The aim is to find the share of Ag replaced by Na at which the lattice parameter a of CuAgCl2 (P3m1) reaches 3.8172 Å, within 0.0100 Å. This is determined by calculations with PBEsol in Quantum ESPRESSO 7.5. No settings other than 0, 33.3, 66.7 and 100 % are accessible to calculation.

Starting at 33.3 %, the calculation gives 3.8377 Å. This value is too high, and a single run does not show which way to go. A second run is therefore made at 100 %, giving 3.9301 Å. The last step went the wrong way, so the next run is made on the other side, at 0 %. It gives 3.7872 Å. For 33.3 % the result was 3.8377 Å, the closest obtained to the target of 3.8172 Å. It nevertheless lies outside the tolerance, as does the result for the other neighbouring setting, and no setting between 0 % and 33.3 % is available. Linear interpolation between them gives about 20 %.